### Target linear thermal expansion coefficient at 300 K in crystals of the WC type

Goal: find one of 10 crystals of the WC type with a linear thermal expansion coefficient at 300 K of 11.68 ×10⁻⁶/K, within 0.40 ×10⁻⁶/K. Candidates are calculated one by one with PBEsol in Quantum ESPRESSO. Earlier calculations provide the bulk modulus for all candidates, as listed here.

\begin{tabular}{lr}
\hline
candidate & bulk modulus (GPa) \\
\hline
AlCu & 125.0 \\
CdPt & 168.1 \\
MoP & 239.1 \\
NbAs & 174.9 \\
LiPt & 129.8 \\
AlAg & 106.7 \\
LiIr & 156.8 \\
CuIr & 268.6 \\
NbP & 199.5 \\
ZrTe & 106.7 \\
\hline
\end{tabular}

For crystals of the WC type, earlier results link the two properties. Those with a higher bulk modulus mostly have a smaller linear thermal expansion coefficient at 300 K. The next candidate is chosen on this basis. Candidate 1 is AlAg, with a result of 18.06 ×10⁻⁶/K. Too high. We pick a candidate with a higher bulk modulus, NbAs (174.9 GPa). The result is 6.24 ×10⁻⁶/K. A straight line through the last two results points to a bulk modulus of about 143.5 GPa. So LiIr, with 156.8 GPa, is next. This gives 10.11 ×10⁻⁶/K. Too low. We pick a candidate with a lower bulk modulus, LiPt (129.8 GPa). The result is 11.70 ×10⁻⁶/K. LiPt gives 11.70 ×10⁻⁶/K and meets the target. It took four runs in all.